The aim was to find the strain along [0001] under uniaxial stress at which the mean nearest-neighbour distance of MgZn2CdS4 (P3m1) reached 2.3901 Å, within 0.0020 Å. This was done with MACE-MPA-0 calculations in MACE. The calculations were restricted to the settings -3, -1.5, 0, +1.5 and +3 %, and no other values were accessible.

The search began at 0 %, which gave 2.3973 Å. The value so far was too high. Since stretching a crystal usually moves its atoms apart, the next run used -3 %, which gave 2.3846 Å.

A straight line through the last two runs reached the target at about -1.7 %. The nearest available setting was -1.5 %, which gave 2.3904 Å. The result lay within the tolerance of the target, so the search for 2.3901 Å was complete after three runs.

All runs described above are listed below in the order in which they were carried out.

```
strain (%)  mean nearest-neighbour distance (Å)
0                                        2.3973
-3                                       2.3846
-1.5                                     2.3904
```